# Searching crystals that contain magnesium for a target minimum direct gap

Among 10 crystals that contain magnesium, I look for a minimum direct gap of 1.2 eV within 0.1 eV. Each candidate is calculated in turn with PBE in VASP.

The mean nearest-neighbour distance of each candidate is known from earlier calculations and is listed in the table below.

\begin{tabular}{lrr}
\hline
candidate & structure & mean nearest-neighbour distance (Å) \\
\hline
MgHfAl2O6 & R32 & 1.92 \\
Mg2Cd2HgTe5 & P3m1 & 2.85 \\
Mg3P2 & Pn-3m & 2.61 \\
LiMgF3 & Cmcm & 1.99 \\
Mg4ZnCdO6 & Cm & 2.02 \\
Mg2Zn3Te4S & Cm & 2.58 \\
Mg2CdHgTe4 & Cm & 2.83 \\
MgZnGe2O6 & R3 & 1.92 \\
Mg3CdSe4 & P-43m & 2.61 \\
Mg3Cd4Se5S2 & R3m & 2.59 \\
\hline
\end{tabular}

In earlier results for crystals that contain magnesium, candidates with a larger mean nearest-neighbour distance mostly showed a smaller minimum direct gap. I choose the next candidate accordingly.

Mg2CdHgTe4 is calculated first and gives 0.9 eV.

The value lies below the target, so I select Mg3P2, with a smaller mean nearest-neighbour distance of 2.61 Å. I find 1.2 eV.

The value agrees with 1.2 eV within the tolerance, so this crystal is the answer to the search.